## Tuning the volume per atom of HfTi2SiO8 (Pm) through the strain along [010] under uniaxial stress

Using MACE at the MACE-MPA-0+D3(BJ) level, I search for the strain along [010] under uniaxial stress that brings the volume per atom of HfTi2SiO8 (Pm) to 10.291 Å³, with a tolerance of 0.009 Å³. I could only run calculations at -1.5, 0, +1.5 and +3 %, so the answer is restricted to these settings.

A first calculation at +3 % results in 10.406 Å³. At this point my result was too high. It is known that stretching a crystal usually gives it more volume, so the next setting I chose was 0 %, and it yielded 10.290 Å³. This is close enough to 10.291 Å³ to meet the tolerance, and I stopped there. Between the runs, interpolation gives about +0.03 % as the setting for exactly 10.291 Å³.